The question here is at which strain along [010] under uniaxial stress the volume per atom of Li2ZrNiO4 (C2/m) reaches 9.93 Å³, within 0.01 Å³. I answer it with calculations using PBE in VASP 6.6.1. The calculations can be set up at -2.4, -1.6, -0.8 and 0 %, and at no other settings.

I start at 0 %, which gives 10.07 Å³. So far the result is too high. It is known that stretching a crystal usually gives it more volume. That points to -0.8 % as the next setting, and it gives 10.02 Å³. From the last two runs, a linear estimate gives -2.24 %. The closest setting available is -2.4 %, and it gives 9.93 Å³. This meets the target of 9.93 Å³ within the tolerance, which ends the search.

Below is the full list of these runs, in the order in which they were run.

```
strain (%)  volume per atom (Å³)
0                          10.07
-0.8                       10.02
-2.4                        9.93
```